For LiNO3 (R-3c), I'm looking for the biaxial strain in the (0001) plane that gives a density of 2.366 g/cm³ ± 0.004 g/cm³, using PBEsol in VASP 6.6.1. The settings we could run are 0, +0.8, +1.6 and +2.4 %. Nothing in between was computed.

Starting at 0 % gives 2.424 g/cm³. Stretching a crystal usually lowers its density. Given that the value is too high, +0.8 % is the sensible next setting, and it gives 2.394 g/cm³.

The last two runs, joined by a straight line, hit the target at roughly +1.55 %. +1.6 % is the nearest setting I can use, and it gives 2.365 g/cm³. This one is inside the tolerance, and the search ends with three runs.

Below is the full list of runs, in the order I made them.

| strain (%) | density (g/cm³) |
|---|---|
| 0 | 2.424 |
| 0.8 | 2.394 |
| 1.6 | 2.365 |